There are 12 crystals that contain carbon to choose from. We want one with a maximum zone-centre phonon frequency without LO shift of 2070 cm⁻¹, give or take 60 cm⁻¹. Each candidate is calculated in turn with PET-OMat-S+D3(BJ) in UPET.

Earlier calculations supply one number per candidate: its mean nearest-neighbour distance. The table gives these numbers.

| candidate | structure | mean nearest-neighbour distance (Å) |
|---|---|---|
| GeSiC2 | P6_3mc | 1.901 |
| Si7SnC8 | R3m | 1.891 |
| TiGeC2 | P6_3mc | 2.003 |
| C8NCl4 | P-1 | 1.464 |
| Al4SeC2S | I-4 | 2.074 |
| LiAlC | half-Heusler | 2.102 |
| Li4SiCS6 | C2 | 2.055 |
| K4PbSeC | R3m | 2.882 |
| In4SeC2S | I-4 | 2.304 |
| Hf2CN4 | P-3m1 | 1.716 |
| TiSiC2 | P3m1 | 1.933 |
| Sr2P2CCl2 | C2/m | 2.366 |

The choice follows a trend seen in earlier results for crystals that contain carbon. In these crystals, the maximum zone-centre phonon frequency without LO shift mostly falls as the mean nearest-neighbour distance rises. A larger mean nearest-neighbour distance usually means a lower maximum zone-centre phonon frequency without LO shift.

1. First up is C8NCl4, with a maximum zone-centre phonon frequency without LO shift of 2240 cm⁻¹.
2. That is too high. So the next crystal should have a larger mean nearest-neighbour distance. We pick Hf2CN4, with 1.716 Å. It gives 2102 cm⁻¹.

That matches the target of 2070 cm⁻¹. The search ends here, after two runs.